We want the biaxial strain in the (001) plane at which RbNaH2O2 (Pm) has a volume per atom of 17.44 Å³, with a tolerance of 0.05 Å³. Each run is a PBE calculation in the unnamed code. Only the following settings can be used in a run: 0, +1, +2 and +3 %.

At +3 %, the first run gives 18.11 Å³. The next run uses +2 % and gives 17.85 Å³. This choice follows from two facts: the value so far is too high, and stretching a crystal usually gives it more volume. A straight line through the last two runs reaches the target at about +0.4 %. The nearest available setting is 0 %, and it gives 17.33 Å³. Since the target falls between the values at 0 % and +2 %, we try +1 %, between these two settings. The result is 17.59 Å³. Settings 0 % and +1 % bracket the target of 17.44 Å³, yet both results lie outside the tolerance, and no setting exists between them. The best available result is therefore 17.33 Å³, obtained with 0 %. Drawing a straight line between the two results gives about +0.4 % as the point where the target would be reached.